**A crystal with the wanted minimum direct gap among crystals that contain aluminium**

Among 11 crystals that contain aluminium, I looked for one with a minimum direct gap of 4.03 eV, within 0.10 eV, calculating one at a time with PBE0@PBE in GPAW. For the geometries, I used structures relaxed with PBEsol. Each candidate's mean atomic mass was known in advance:

| candidate | structure | mean atomic mass (u) |
|---|---|---|
| Al4Sb3As | I-42m | 69 |
| AlN | P6_3/mmc | 20 |
| LiAlTe2 | I-42d | 72 |
| Al4As3P | Amm2 | 45 |
| AlBAs2 | R3m | 47 |
| Al3Ga2InN6 | Cm | 35 |
| Al3GaAs2N2 | P-4m2 | 41 |
| YAlN2 | R-3m | 36 |
| Al2GaN3 | Cm | 28 |
| AlBiO4 | I-4 | 50 |
| AlGaB2As4 | P-42m | 52 |

The guide here was a trend from earlier results for crystals that contain aluminium, in which a higher mean atomic mass mostly comes with a smaller minimum direct gap.

I started with Al4As3P, which gave 2.69 eV.

The value was below the target. Going to a lower mean atomic mass meant Al2GaN3, at 28 u, which gave 5.27 eV.

A linear estimate from the last two results gives a mean atomic mass of about 36 u. The nearest candidate still left was YAlN2 (36 u), which gave 4.06 eV.

This one fits, and the search ended after three runs.